Which thickness of a film with (110) faces gives BeNi (CsCl type) a mean nearest-neighbour distance of 2.2198 Å, within 0.0004 Å? Runs with r2SCAN in VASP 6.6.1 settle this. The available settings are 3.7, 5.5, 7.3 and 9.1 Å. Runs cannot be performed anywhere else.

Starting at 5.5 Å, the calculation gives 2.2163 Å. Since the result falls short of the target and one run gives no direction, we next try 3.7 Å and obtain 2.2077 Å. That was the wrong way. Going to the other side, at 7.3 Å, gives 2.2199 Å. That is close enough to the target, so we stop here.